The aim is to find, among 13 crystals that contain tantalum, a crystal whose Debye temperature is 429 K within 9 K. Each candidate is calculated in turn with PET-OMat-S in UPET 0.3.1. The table lists the mean nearest-neighbour distance for each candidate, taken from earlier calculations.

| candidate | mean nearest-neighbour distance (Å) |
|---|---|
| YTa3Mn3Ge6 (P6mm) | 2.6045 |
| TaN (rock salt) | 2.2094 |
| Ta3MoC4 (Pm-3m) | 2.2258 |
| TaNb3P3N (Pm) | 2.4185 |
| TaIr5 (C2/m) | 2.7469 |
| TaVIr2 (P4/mmm) | 2.6866 |
| Ta3Al3C5 (P6_3/mmc) | 2.0856 |
| TaNbP2 (P4/mmm) | 2.5367 |
| TaNb2 (cubic Laves) | 2.8728 |
| Ta4CN (P2_1/m) | 2.1852 |
| TaCo4W (F-43m) | 2.4882 |
| Ta2WMo3C3N3 (P31m) | 2.1732 |
| Ta2VC3 (C2/c) | 2.1443 |

The choice rests on earlier results for crystals that contain tantalum, in which a larger mean nearest-neighbour distance mostly comes with a lower Debye temperature.

The search starts with TaNbP2, which gives 384 K. The result is too low. Next is TaNb3P3N, whose mean nearest-neighbour distance is smaller at 2.4185 Å, and it gives 518 K. A linear estimate puts the target near a mean nearest-neighbour distance of 2.4970 Å, so TaCo4W, the nearest remaining at 2.4882 Å, comes next. The result is 426 K. Its result matches the target of 429 K within the tolerance, and the search stops after three runs.